**Searching over the biaxial strain in the (001) plane for a wanted in-plane stress of PtSnTe2S2 (P2/m)**

Which biaxial strain in the (001) plane gives PtSnTe2S2 (P2/m) an in-plane stress of 0.6 GPa? A result within 0.1 GPa counts as a hit. Runs are made with PBEsol in VASP 6.6.1. Only a fixed set of settings is available. These are -1.5, -0.75, +0.75 and +1.5 %.

A first run at −0.75 % gives −0.6 GPa. So far the result is too low. Since more stretching needs more tensile stress, we move to +1.5 %. The result is 1.1 GPa. By a straight line through the last two points, the target lies at about +0.84 %. We run at +0.75 %, the nearest setting. This gives 0.6 GPa. The value lies within the tolerance. We stop after three runs.

The table below lists all runs described above, in the order in which they were made.

<table>
<tr><th>strain (%)</th><th>in-plane stress (GPa)</th></tr>
<tr><td>−0.75</td><td>−0.6</td></tr>
<tr><td>1.5</td><td>1.1</td></tr>
<tr><td>0.75</td><td>0.6</td></tr>
</table>